Our candidates are 11 crystals of two elements. The goal is a maximum zone-centre phonon frequency without LO shift of 575.5 cm⁻¹, within 10.0 cm⁻¹. Each calculation uses WC in ABINIT and covers one crystal. Here is the mean nearest-neighbour distance of each candidate, as found in earlier calculations.

```json
[
  {"candidate": "WO3", "structure": "ReO3 type", "mean nearest-neighbour distance (Å)": 1.90},
  {"candidate": "SrF2", "structure": "fluorite", "mean nearest-neighbour distance (Å)": 2.49},
  {"candidate": "BaF2", "structure": "fluorite", "mean nearest-neighbour distance (Å)": 2.67},
  {"candidate": "PbF2", "structure": "fluorite", "mean nearest-neighbour distance (Å)": 2.55},
  {"candidate": "CaF2", "structure": "fluorite", "mean nearest-neighbour distance (Å)": 2.35},
  {"candidate": "Ag2Se", "structure": "Pn-3m", "mean nearest-neighbour distance (Å)": 2.43},
  {"candidate": "Al2Ir", "structure": "antifluorite", "mean nearest-neighbour distance (Å)": 2.54},
  {"candidate": "Ag2O", "structure": "Pn-3m", "mean nearest-neighbour distance (Å)": 2.04},
  {"candidate": "Ag2S", "structure": "Pn-3m", "mean nearest-neighbour distance (Å)": 2.31},
  {"candidate": "SiC", "structure": "wurtzite", "mean nearest-neighbour distance (Å)": 1.88},
  {"candidate": "Al2Pt", "structure": "antifluorite", "mean nearest-neighbour distance (Å)": 2.56}
]
```

We can lean on earlier results for crystals of two elements. In those, crystals with a larger mean nearest-neighbour distance mostly had a lower maximum zone-centre phonon frequency without LO shift. The choice follows this trend. The first candidate is Ag2S. Its maximum zone-centre phonon frequency without LO shift comes out as 381.2 cm⁻¹. The result is too low. We move to a smaller mean nearest-neighbour distance and take Ag2O (2.04 Å). It gives 564.9 cm⁻¹. That is too low. So next we pick a crystal with a smaller mean nearest-neighbour distance: WO3, at 1.90 Å. It gives 579.3 cm⁻¹. This is the crystal we were looking for.